The question is which biaxial strain in the (11-20) plane gives SiGe3 (P-3m1) a volume per atom of 22.251 Å³, within 0.050 Å³. Runs at several settings with PET-OMAD-S in UPET answer it. For reference, the available settings are -1, 0, +1 and +2 %, and no others.

We begin at -1 %, which gives 21.665 Å³. It is known that stretching a crystal usually gives it more volume. With the current value too low, the next setting to try is 0 %, which yields 21.960 Å³. The last two points define a straight line that meets the target at about +1.0 %. At +1 %, the closest available setting, the value is 22.285 Å³. After three runs, the answer is +1 %, where the value is 22.285 Å³, in agreement with the target of 22.251 Å³.